We search 12 crystals of four elements for a band gap of 1.15 eV, within 0.05 eV, calculating one candidate after another with HSE03 in VASP. The crystal structures were relaxed beforehand with r2SCAN+D3(BJ), a different method from the one used here. The mean atomic mass of each candidate is already known and listed here.

| candidate | structure | mean atomic mass (u) |
|---|---|---|
| Ta2W2TeSe7 | Pm | 117 |
| BiSb3Te5Se | R3m | 129 |
| K2CdH2Br2 | P4/mmm | 50 |
| K2CaH2Br2 | P4/mmm | 40 |
| W4TeSe4S3 | P3m1 | 106 |
| TiSn2Se5S | P3m1 | 79 |
| InSbTe2Se | R3m | 114 |
| Sb2TeSeS | R3m | 96 |
| ScSbTe2Se | R3m | 100 |
| W2Mo2TeSe7 | Pm | 103 |
| Mo2TeSeS2 | P3m1 | 77 |
| ZrHf2Te5S | Cm | 124 |

Earlier results for crystals of four elements show that those with a higher mean atomic mass mostly have a smaller band gap. We use this to choose the next candidate. First up is W4TeSe4S3, which gives 0.81 eV. Too low. We move to a lower mean atomic mass and take Sb2TeSeS, with 96 u, which gives 0.82 eV. The result falls short, so we pick TiSn2Se5S, whose mean atomic mass is lower at 79 u. We get 0.54 eV. The result for TiSn2Se5S moved away from the target, against the rule of thumb, so mean atomic mass is not all that counts. We continue. Since that is too low, we choose Mo2TeSeS2, with a lower mean atomic mass of 77 u, and obtain 0.77 eV. Too low, which points to a lower mean atomic mass. K2CdH2Br2, at 50 u, gives 1.16 eV. That matches the target 1.15 eV within the tolerance, so this is the crystal we wanted.